Which of 11 crystals of space group P3m1 that contain antimony has a lattice parameter a of 4.3741 Å, within 0.0300 Å? Candidates were calculated one at a time using r2SCAN in the unnamed code.

Known values of the mean atomic mass for the candidates are tabulated below.

| candidate | mean atomic mass (u) |
|---|---|
| InSbAsN | 81.38 |
| Ga2SbAsN2 | 60.69 |
| In3Sb2As | 110.48 |
| Ga3InSb2As2 | 89.67 |
| GaBSb2 | 81.01 |
| NiAuSnSb | 124.03 |
| Al4SbAs2P | 51.31 |
| Al2InSbAs2 | 73.40 |
| Al6Sb2As3P | 55.10 |
| Ga2InBSb4 | 94.01 |
| Mg3BiSb | 80.73 |

For crystals of space group P3m1 that contain antimony, earlier results indicated that the lattice parameter a was mostly larger where the mean atomic mass was higher. The search made use of this.

The search started with Ga3InSb2As2, which gave 4.2336 Å. Since the value fell short of the target, Ga2InBSb4 was chosen for its higher mean atomic mass of 94.01 u. The result was 4.2381 Å. Too low. The next candidate, In3Sb2As, had a higher mean atomic mass (110.48 u) and gave 4.5343 Å. Result: no crystal found. The rule used for the search, together with the results obtained, indicated a mean atomic mass between 94.01 u and 110.48 u. None of the candidates not yet tried lay within those limits. The closest was Ga2InBSb4, at 4.2381 Å. In total, three runs were made.